# Finding the pressure that gives MnCd2O4 (I4/mmm) a chosen lattice parameter c

Using GPAW 26.7.0 with PBEsol, we search for the pressure giving MnCd2O4 (I4/mmm) a lattice parameter c of 11.774 Å, within 0.007 Å. Only the settings 0, 2.5, 5 and 7.5 GPa are available for runs.

The first run, at 0 GPa, gives 11.825 Å. So far the result is too high. Given that pressure usually shortens the lattice parameters, 2.5 GPa is the natural next step, and it gives 11.776 Å. This lies within the tolerance of the target, so the search ends after two runs.